The question addressed is which pressure brings the band gap of TlPbI2Br (Pmmm) to 0.313 eV, within 0.030 eV. Answers are obtained from PBEsol calculations carried out in CP2K. Within this study, a crystal can be evaluated at 0, 0.5, 1, 1.5 and 2 GPa only.

The initial setting is 0 GPa. This gives 0.736 eV.

The first run used the extreme setting, and the value it gave is too high. Only settings on one side of the range remain, so 1 GPa is tried next. It gives 0.443 eV.

According to a linear estimate based on the last two runs, the target should be met at about 1.44 GPa. At 1.5 GPa, the nearest setting that can be used, the result is 0.314 eV.

This agrees with the target of 0.313 eV within the tolerance, and the search ends after three runs.